### A search through crystals that contain selenium for a given formation energy

We search 10 crystals that contain selenium for a formation energy of −0.881 eV/atom, within 0.030 eV/atom. Each candidate needs its own calculation. These use r2SCAN+D3(BJ) in VASP. We start from known values. The table shows the volume per atom of each candidate, taken from earlier calculations.

| candidate | structure | volume per atom (Å³) |
|---|---|---|
| In2SeS | R3m | 27.90 |
| Al8Se5S3 | P3m1 | 23.63 |
| Pt3TeSe4S | Cm | 21.42 |
| Pt4Se7S | Pm | 20.71 |
| Bi2Sb2Te5Se | Pm | 32.99 |
| Sb2Se3 | Pnma | 27.58 |
| Ga4SeS3 | Cm | 22.28 |
| Pt4TeSe7 | Cm | 21.35 |
| W2SeS3 | Pmm2 | 18.62 |
| Sb2Te2Se | R3m | 30.61 |

We know something about crystals that contain selenium from earlier results. Their volume per atom and formation energy mostly rise together. So a candidate with a larger volume per atom likely has a higher formation energy.

We begin with Pt4Se7S, which gives −0.450 eV/atom. This is too high. So we pick a crystal with a smaller volume per atom: W2SeS3, with 18.62 Å³. It gives −0.885 eV/atom. The result is close enough to the target. This crystal is the answer.